Selecting films with (100) faces by their density of states near the Fermi level: a worked example

The question is which of 11 films with (100) faces reaches a density of states near the Fermi level of 0.418 states/eV per atom, to within 0.020 states/eV per atom. Each candidate is calculated separately with PBE, using CP2K. From earlier calculations, the mean nearest-neighbour distance of every candidate is already known:

| candidate | crystal structure | film | mean nearest-neighbour distance (Å) |
|---|---|---|---|
| Ag3Sn(100) | Pmmn | 4.9 Å | 2.987 |
| NiSi(100) | Pnma | 15.3 Å | 2.289 |
| LaNi2As2(100) | P4/nmm | 6.4 Å | 2.513 |
| NbWO4(100) | – | 11 Å, O at the surface | 1.963 |
| NiRuGe2(100) | P2_1 | 14.3 Å | 2.443 |
| NiSb2(100) | – | 10 Å, Sb at the surface | 2.521 |
| WSi2(100) | I4/mmm | 8.1 Å | 2.563 |
| ScTaAl2(100) | Pmn2_1 | 3.8 Å | 2.673 |
| Hf2Ti2PtSi6Ge(100) | – | 9 Å, Pt at the surface | 2.553 |
| Nb2ReMo2(100) | – | 13 Å, Re at the surface | 2.632 |
| Nb2WMo2(100) | – | 13 Å, W at the surface | 2.659 |

Earlier results for films with (100) faces show that those with a larger mean nearest-neighbour distance mostly have a higher density of states near the Fermi level. This rule guides the choice of the next candidate.

The first candidate is Nb2ReMo2(100). Its density of states near the Fermi level comes out as 0.739 states/eV per atom. The result is above the target. The next choice is a crystal with a smaller mean nearest-neighbour distance: NiSi(100), at 2.289 Å. It gives 0.428 states/eV per atom. This crystal meets the target of 0.418 states/eV per atom within the tolerance. The search ends here, after two runs.